## Looking for the biaxial strain in the (100) plane that gives TiFeTe4 (P2/m) the wanted maximum atomic spin moment

Task: tune the biaxial strain in the (100) plane until TiFeTe4 (P2/m) has a maximum atomic spin moment of 1.56 μB, within 0.01 μB. All runs are rVV10 in VASP. The available settings are limited to -3, -2, -1 and 0 %, and the answer must be sought among these.

The first run, at 0 %, gives 1.62 μB. Since the first run already used an extreme setting and its value was too high, the search can only move one way. -2 % is next and gives 1.50 μB. Going by a linear estimate, about -1.0 %. The nearest setting is -1 %, giving 1.56 μB. This falls within the tolerance of the target, and the search ends after three runs.

All runs so far, in the order we ran them:

```
strain (%)  max. spin moment of an atom (μB)
0                                       1.62
-2                                      1.50
-1                                      1.56
```